Search for the biaxial strain in the (001) plane that brings the density of BaSrZr2O6 (P4/mmm) to 6.00 g/cm³, within 0.01 g/cm³, using PET-OMAD-S+D3(BJ) calculations in UPET. We are restricted to -0.75, 0, +0.75 and +1.5 %. Any other setting cannot be run.

First run at 0 %: 5.93 g/cm³.

The result is too low, and stretching a crystal usually lowers its density. Moved to -0.75 % accordingly, which gives 6.00 g/cm³.

This is close enough to 6.00 g/cm³, so the search ends here, after two runs.